The aim here is to find the biaxial strain in the (111) plane that gives Ni3Si (Cu3Au type) a density of 7.555 g/cm³ within 0.020 g/cm³. All calculations were done with PET-OMat-S in UPET 0.3.1. Only 0, +1.2, +2.4 and +3.6 % can be used as settings.

Starting at 0 %, I obtain 7.908 g/cm³. At this point the result was too high. It is known that stretching a crystal usually lowers its density, so the next run used +1.2 % and gave 7.782 g/cm³. A linear estimate from the last two points gives about +3.4 %, so I chose the nearest available setting, +3.6 %. This yields 7.547 g/cm³. That is close enough to the target of 7.555 g/cm³, and no further runs were needed.